Which of 13 aluminium-doped crystals has a substitution energy of -1.202 eV, within 0.090 eV? We calculate the substitution energy for one candidate at a time, with PBEsol in GPAW 26.7.0.

The table lists the change in volume per atom of each candidate as obtained in earlier calculations.

| candidate | crystal structure | defect | change in volume (%) |
|---|---|---|---|
| GeTe | R3m | Al-doped, cell of 32 atoms | -1.0 |
| Si6SnC | P1 | Al-doped, cell of 32 atoms | -1.9 |
| YGa2 | P6/mmm | Al-doped, cell of 24 atoms | 0.2 |
| GaBAs2 | R3m | Al-doped, cell of 28 atoms | 0.0 |
| InCuSe2 | I-42d | Al-doped, cell of 32 atoms | -1.4 |
| Ge | R-3 | Al-doped, cell of 32 atoms | -0.2 |
| Zr2Si | I4/mcm | Al-doped, cell of 24 atoms | 1.0 |
| SiGe5 | C2/m | Al-doped, cell of 24 atoms | 0.5 |
| SiSnC | P3m1 | Al-doped, cell of 24 atoms | -2.5 |
| ZnS | wurtzite | Al-doped, cell of 36 atoms | 0.8 |
| Cu2ZnSnS4 | I-42m | Al-doped, cell of 32 atoms | -1.8 |
| Si3Ge2 | C2/m | Al-doped, cell of 30 atoms | 0.7 |
| Si7Ge6C | R3 | Al-doped, cell of 28 atoms | 0.6 |

Earlier results for aluminium-doped crystals show that those with a larger change in volume per atom mostly have a higher substitution energy. This guides the choice. Starting with Al-doped Ge, we obtain a substitution energy of 0.174 eV. Too high. We move to a smaller change in volume per atom and take Al-doped Si6SnC (-1.9 %), which gives -0.337 eV. Above target. The next candidate, Al-doped SiSnC, has a smaller change in volume per atom of -2.5 % and gives -1.259 eV. This is the crystal that was looked for, and the search ends.